# Picking a crystal with a given effective hole mass from crystals that contain oxygen

Using PBE in GPAW 26.7.0 with local orbitals, we calculate the effective hole mass of 12 crystals that contain oxygen one by one until one comes within 0.10 mₑ of 1.45 mₑ. The structures used here come from an earlier relaxation with PBEsol. From previous calculations, we already know the minimum direct gap of every candidate. They are listed below.

\begin{tabular}{lrr}
\hline
candidate & structure & minimum direct gap (eV) \\
\hline
HfGeO4 & Cmmm & 1.5 \\
Si3SnO8 & C2 & 3.6 \\
HfSiGeSnO8 & I-4m2 & 2.8 \\
TaPb2BiO6 & Amm2 & 1.9 \\
ZrGeO4 & Cmmm & 1.2 \\
ZrHfSiGeO8 & I-4m2 & 4.9 \\
TaPb2PO6 & Amm2 & 1.8 \\
Si3CO8 & Cmmm & 2.0 \\
MgZn5O6 & Cm & 1.1 \\
Li4GeO4 & P-1 & 4.3 \\
SnSiO4 & P2 & 2.4 \\
TaPb2AsO6 & Amm2 & 1.5 \\
\hline
\end{tabular}

In earlier results for crystals that contain oxygen, the crystals with a larger effective hole mass were mostly the ones with a larger minimum direct gap, so we use the minimum direct gap to guide the search.

Starting with MgZn5O6, we get 0.61 mₑ. That is too low. The next candidate, TaPb2BiO6, has a larger minimum direct gap (1.9 eV) and gives 0.59 mₑ. The result for TaPb2BiO6 went the wrong way, so the minimum direct gap alone does not decide it. We continue with the search. Since that falls short, we go for a larger minimum direct gap. HfSiGeSnO8, with a minimum direct gap of 2.8 eV, gives 2.40 mₑ. From the last two results, a straight line suggests a minimum direct gap of about 2.3 eV. Among the remaining crystals, SnSiO4 with 2.4 eV is closest. It gives 3.01 mₑ. SnSiO4 does not follow the rule of thumb: its result moved away from the target. So the minimum direct gap is not everything, and we continue. To bring the value down, we choose a crystal with a smaller minimum direct gap, namely Si3CO8 (2.0 eV). The result is 1.37 mₑ. This crystal meets the target of 1.45 mₑ within the tolerance, and the search ends.